## Looking for the right minimum direct gap among crystals of space group C2/m

Calculations with PBE in VASP 6.6.1 are made one candidate at a time, to find which of 8 crystals of space group C2/m has a minimum direct gap of 0.78 eV, within 0.10 eV. Already on hand for all candidates is the mean atomic mass, given below.

| candidate | mean atomic mass (u) |
|---|---|
| Si3GeO8 | 23.7 |
| MgSnC2N4 | 27.9 |
| Sr2SiN2Cl2 | 43.2 |
| GaInS3 | 56.1 |
| Pb5Se3S2 | 133.7 |
| NbCuO3 | 40.9 |
| Zr3HfSe8 | 90.3 |
| Y4NbBi2SbO14 | 55.1 |

Among crystals of space group C2/m, a higher mean atomic mass has mostly gone together with a smaller minimum direct gap in earlier results, and that pattern guides the search. Starting with Zr3HfSe8, the calculation gives 0.32 eV. Since the value is below the target, GaInS3 follows, its mean atomic mass of 56.1 u being lower. It returns 0.67 eV. A straight line through the last two results puts the target at a mean atomic mass of about 45.4 u. Of the candidates left, Sr2SiN2Cl2 comes nearest (43.2 u), and it gives 3.08 eV. The last two points suggest, along a straight line, a mean atomic mass near 55.5 u. Among those left, Y4NbBi2SbO14 is closest at 55.1 u, and its result is 2.19 eV. In the end, no crystal turned up. Between 55.1 u and 56.1 u is where the mean atomic mass of the sought crystal ought to fall, according to both the rule behind the search and the values obtained so far, but every candidate not yet tried lies outside that band. The best near miss was GaInS3, at 0.67 eV.